We search 12 crystals that contain silicon for an elastic constant C33 of 138.0 GPa within 20.0 GPa, calculating each candidate separately with PET-OMat-S+D3(BJ) in UPET 0.3.1. Each candidate already has a mean nearest-neighbour distance from earlier calculations. The table collects these values.

```
candidate,mean nearest-neighbour distance (Å)
Si5CN8 (I-4),1.6436
Si3Ge3N8 (R-3m),1.8857
Si3PbC4 (P3m1),1.9103
TiSiC2 (R3m),1.9316
HfSi5N8 (I-4),1.7562
Si6GeSn5 (P3m1),2.4847
SiGe5N8 (R-3m),1.9090
Si3SnC4 (P3m1),1.9038
SiGeSn4C4 (I-4),2.0973
CdSiN2 (R3m),1.8368
Si3GeC4 (P3m1),1.8904
Si2SeS3 (P-3m1),2.3282
```

The search draws on a trend from earlier results: crystals that contain silicon with a larger mean nearest-neighbour distance mostly have a lower elastic constant C33.

For Si3SnC4, the first candidate, the calculation yields 465.9 GPa. The result exceeds the target. We pick Si6GeSn5, with a larger mean nearest-neighbour distance of 2.4847 Å, and obtain 125.7 GPa. The result falls within the tolerance of the target, so this crystal is the one sought, found after two runs.